On the biaxial strain in the (0001) plane required for a prescribed density of W4SeS7 (P3m1)

For W4SeS7 (P3m1), the biaxial strain in the (0001) plane is sought at which the density comes to 7.93 g/cm³, with a tolerance of 0.01 g/cm³. The runs are PET-OMat-S+D3(BJ) calculations performed in UPET 0.3.1. Runs can be performed at 0, +0.8, +1.6 and +2.4 % and at no other settings.

A first calculation at 0 % gives 8.03 g/cm³. The current value is too high. It is known that stretching a crystal usually lowers its density. The search therefore moves to +1.6 %, which yields 7.83 g/cm³. A straight line through the last two runs reaches the target at about +0.80 %. The nearest available setting, +0.8 %, gives 7.93 g/cm³. This value meets the target of 7.93 g/cm³ within the tolerance, and no further run is needed.